The aim is an electron affinity of 3.64 eV for ZnBeO2 (I-42d), within 0.01 eV. The thickness of a film with (110) faces required is searched for with PBEsol in Quantum ESPRESSO 7.5. Calculations are available for 4.5, 6, 7.5 and 9 Å only.

The search is started at 6 Å, which gives 3.58 eV. With the value too low and only one run available, the direction is unknown. A second run is therefore made at 7.5 Å, giving 3.61 eV. The direction was correct, though the target was not yet reached. At 9 Å, further along, 3.64 eV is obtained. This result lies within the tolerance, so no further runs are made.